We want the pressure at which the lattice parameter c of ZrWSi2 (Pmmm) reaches 4.62 Å, within 0.01 Å. PET-OMat-S calculations in UPET 0.3.1 answer this. Only a fixed set of settings is available: 0, 3, 6 and 9 GPa.

The first run, at 0 GPa, gives 4.71 Å. Here pressure usually shortens the lattice parameters. Our result is too high, so 3 GPa is the sensible next step. It yields 4.66 Å.

Fit a straight line to the last two points. It predicts the target at about 5.4 GPa. At 6 GPa, the nearest setting, we obtain 4.62 Å. This is close enough. We end the search here.